Among 14 crystals of space group Imm2 that contain antimony, we want one whose band gap is 0.541 eV, within 0.050 eV. The band gap comes from HSE06 calculations in VASP, one crystal at a time. We did not relax the structures with the same method. The relaxation was done before, with r2SCAN.

The table below lists the known mean atomic mass of each candidate.

```
candidate,mean atomic mass (u)
AlGaInSb3,96.1
Ga5Sb2As3,81.7
Al5SbAs4,55.6
AlGaBSb3,78.8
Ga3Sb2As,87.9
Al5Sb3As2,65.0
Ga2InSb3,103.3
GaIn4Sb5,113.8
AlGa6Sb7,92.7
In5Sb3P2,100.1
NaLi2Lu3Rh3Sb3,103.0
AlGa2Sb3,88.6
Ga4InSb3P2,82.1
Al2GaSb3,81.5
```

This rule holds for crystals of space group Imm2 that contain antimony in earlier results: if the mean atomic mass is higher, the band gap is mostly smaller. It guides the search.

For AlGa2Sb3, the first candidate, the band gap is 1.258 eV.

This is too high. So we pick a crystal with a higher mean atomic mass: Ga2InSb3, with 103.3 u. It gives 0.534 eV.

This matches the target of 0.541 eV. The search ends here.